## Finding a target mean nearest-neighbour distance among crystals that contain tantalum

Our goal is a mean nearest-neighbour distance of 2.305 Å, within 0.020 Å, and the candidates are 11 crystals that contain tantalum. Each is calculated separately with PBE+D3(BJ) using VASP 6.6.1.

For each candidate, the mean atomic mass is known in advance, as shown in the following table.

```
candidate   structure  mean atomic mass (u)
ZrTaTeS3           Pm                  82.7
TaVW2O11          R3m                  51.7
Ta2Se5           Pmmn                 108.1
TaAsCl8            P2                  53.9
Zr2TiTaSe8       C2/m                  86.9
TaBiS4          P-6m2                  86.4
TaWO4           P-6m2                  71.5
TaVW2S8          Pmm2                  71.3
Ta3NbS8          Imm2                  74.4
TaAsBr          P-6m2                 111.9
TaWMo2Se8          Cm                  99.0
```

In earlier results for crystals that contain tantalum, a higher mean atomic mass has mostly been accompanied by a larger mean nearest-neighbour distance. We use this trend to decide which of the candidates to examine. For the first candidate, Ta2Se5, the mean nearest-neighbour distance is found to be 2.391 Å. That result is too high, so a crystal with a lower mean atomic mass comes next: Zr2TiTaSe8, whose mean atomic mass is 86.9 u. It gives 2.626 Å. With Zr2TiTaSe8, the value moved away from the target rather than toward it. This shows that the mean atomic mass is not the only factor, and the search goes on. Because the last value is too high, the next candidate should have a lower mean atomic mass. TaVW2S8, at 71.3 u, is chosen and yields 2.395 Å. Since the value lies above the target, we turn to a crystal with a lower mean atomic mass, namely TaAsCl8 with 53.9 u, and obtain 2.314 Å. This is within the tolerance around the target of 2.305 Å, so the crystal sought has been found.